## Searching films that contain selenium for a wanted minimum direct gap

Which of 11 films that contain selenium has a minimum direct gap of 0.30 eV, within 0.05 eV? The minimum direct gap was calculated with LDA in the unnamed code, one candidate at a time.

For reference, here is the mean nearest-neighbour distance of every candidate, taken from previous calculations.

| candidate | crystal structure | film | mean nearest-neighbour distance (Å) |
|---|---|---|---|
| ZnCd2Te2Se(010) | Imm2 | 4.3 Å | 2.5585 |
| Cd2HgSeS2(010) | Cm | 8.3 Å | 2.4665 |
| Sc2SeS2(100) | I-4m2 | 3.8 Å | 2.4187 |
| ZnCdSe2(11-20) | P3m1 | 8.1 Å | 2.4211 |
| ZnHg2Te2Se(010) | – | 13 Å, Se at the surface | 2.5669 |
| ZnCdTeSe(11-20) | R3m | 6.3 Å | 2.4895 |
| Zn5Be15Se2S18(11-20) | – | 9 Å, Se at the surface | 2.0685 |
| Y4Te4SeS(100) | Imm2 | 8.9 Å | 2.7920 |
| Te5Se(100) | C2 | 5.9 Å | 2.8804 |
| Bi2SeO2(100) | I4/mmm | 3.9 Å | 2.2517 |
| In4Se3(100) | Pnnm | 12.1 Å | 2.7293 |

Earlier results for films that contain selenium show that those with a larger mean nearest-neighbour distance mostly have a smaller minimum direct gap. This guides the choice of the next candidate.

First in line is ZnHg2Te2Se(010). Its minimum direct gap is 0.37 eV. Too high, so we looked for a larger mean nearest-neighbour distance. The choice is In4Se3(100), whose mean nearest-neighbour distance is 2.7293 Å, and the result is 0.31 eV. This crystal meets the target of 0.30 eV and is the one we wanted. The search took two runs.